The product of resistivity and mean free path of TaC (rock salt) as a function of pressure: work so far

We want to find the pressure at which the product of resistivity and mean free path of TaC (rock salt) comes to 6.902 ×10⁻¹⁶ Ω m², to within 0.010 ×10⁻¹⁶ Ω m², using r2SCAN calculations in the unnamed plane-wave code. The setup allows runs at 0, 4, 8, 12 and 16 GPa only, and nothing in between.

A first run at 0 GPa yields 7.006 ×10⁻¹⁶ Ω m². The first run already used the setting at the end of the range, and its value came out too high. Only settings on one side remain, so the next run used 4 GPa, which gave 6.952 ×10⁻¹⁶ Ω m². A linear estimate from the two most recent runs gives about 7.7 GPa. The nearest available setting is 8 GPa, which yields 6.900 ×10⁻¹⁶ Ω m². The value is within the tolerance, and we stopped the search at this point, after three runs in total.